### Screening crystals that contain cobalt for a specified formation energy

Among 9 crystals that contain cobalt, a formation energy of −0.265 eV/atom, within 0.020 eV/atom, is sought. Each candidate is calculated in turn with PBE in GPAW. The mean nearest-neighbour distance of each candidate, known from earlier calculations, is listed below.

```
candidate,structure,mean nearest-neighbour distance (Å)
CoMoSi4,P4/mmm,2.41
AlCo2Ag,P-6m2,2.53
Fe5CoSe6,P-3m1,2.49
CdCoO2,R3m,2.02
CoRh,P4/mmm,2.61
CoIrRu,Imm2,2.61
CoRu,C2/m,2.54
TaNb3Co12,P4/mmm,2.57
AlCo2Si2,P-3m1,2.30
```

For crystals that contain cobalt, earlier results link a larger mean nearest-neighbour distance to a higher formation energy in most cases. The choice follows this rule.

1. CoRh is calculated first and gives 0.077 eV/atom.
2. This is too high, so the next candidate has a smaller mean nearest-neighbour distance: AlCo2Si2, with 2.30 Å. It gives −0.518 eV/atom.
3. Drawing a straight line through the two most recent results points to a mean nearest-neighbour distance of roughly 2.43 Å. Among the candidates left, CoMoSi4 lies closest, at 2.41 Å, and its calculation returned −0.305 eV/atom.
4. The last two results, joined by a straight line, suggest a mean nearest-neighbour distance of about 2.43 Å. The nearest candidate still available is Fe5CoSe6 at 2.49 Å. It gives −0.077 eV/atom.

After four runs, no crystal was found. The results so far and the guiding rule place the mean nearest-neighbour distance of the wanted crystal between 2.41 Å and 2.49 Å. None of the remaining candidates lies in this interval. The nearest value was that of CoMoSi4, −0.305 eV/atom.